Task: find the biaxial strain in the (001) plane at which the band gap of RbBr (CsCl type) reaches 4.16 eV, within 0.01 eV. Calculations with LDA in ABINIT answer this. The available settings are limited to -2, -1, 0, +1 and +2 %. No other values can be run.

At +1 %, the result is 4.00 eV. The first value was too low. A run at +2 %, made to find the direction, gives 3.88 eV.

A straight line through the last two runs reaches the target near -0.3 %. The nearest available setting, 0 %, gives 4.11 eV. The step moved toward the target but fell short, so -2 % is next: 4.16 eV. That meets the target within the tolerance. The search stops here after four runs.

All runs are collected in the following table in the order of execution.

```
strain (%)  band gap (eV)
1                    4.00
2                    3.88
0                    4.11
-2                   4.16
```